The aim is to determine the strain along [110] under uniaxial stress at which the transverse strain of Fe2PtRu (P4/mmm) reaches -0.410 % to within 0.040 %. The question is addressed through calculations with PBEsol in VASP. Runs were possible at -1.6, -0.8, +0.8 and +1.6 % only, and the discussion below is confined to these settings.

A first run is made at +0.8 %, yielding -0.200 %. At +1.6 %, the calculation gives -0.406 %. This setting was selected because the preceding value was too high and because a crystal that is stretched in one direction usually shrinks across it. This lies within the tolerance, and the search therefore ends after two runs.